The question was which of 14 crystals of space group C2 has an effective electron mass of 0.63 mₑ, to within 0.03 mₑ. I calculated the effective electron mass for one candidate at a time with LAK in VASP 6.6.1. These calculations start from structures relaxed earlier with PBE.

For each candidate, the band gap is known from earlier work, and I've listed it below.

```
candidate   band gap (eV)
Ge3Pb2C5             1.36
SiGeSn2O8            3.21
SiSn3O8              2.78
SiO2                 6.21
Mg2Ge2As3P           1.58
NaLiB2O4             7.55
Si3Ge3N8             3.70
ScInN2               2.02
LaB3O6               5.35
MgHfSi2O7            5.53
MgSi2SnO7            4.14
InB3O6               3.93
TiSiO4               4.16
TeSe5                1.02
```

Past results for crystals of space group C2 show the band gap and effective electron mass rising together for the most part, with a larger band gap generally meaning a larger effective electron mass. That shaped the order of the search.

The search began with ScInN2, giving 0.20 mₑ. Since the result is below the target, I picked Si3Ge3N8, whose band gap is larger, at 3.70 eV. It came out at 0.36 mₑ. Fitting a straight line to the last two results gives a band gap of 6.54 eV or so for the target. Among the rest, SiO2 is closest at 6.21 eV, and its value came to 0.57 mₑ. Drawing a straight line through the two latest results gives about 6.93 eV for the band gap. NaLiB2O4, at 7.55 eV, is the nearest of the remaining crystals, and its result was 0.63 mₑ. So this is the crystal in question, and the search ended after four runs.